### Search over biaxial strain in the (001) plane for a target band gap in In4As3P (Pmm2)

This section follows a search for the biaxial strain in the (001) plane that brings the band gap of In4As3P (Pmm2) to 0.334 eV, with a tolerance of 0.002 eV, based on r2SCAN+D3(BJ) runs in GPAW. Before these calculations, all structures were relaxed with PBEsol. Runs are available at -2.4, -1.2, 0 and +1.2 % and at no other settings, which means the setting in question can only be one of these.

The first run, at 0 %, gives 0.323 eV.

This is too low, and since one run alone does not show which way to go, a second run is made at −1.2 %, giving 0.334 eV. That is close enough to 0.334 eV to fall within the tolerance, and no further runs were needed.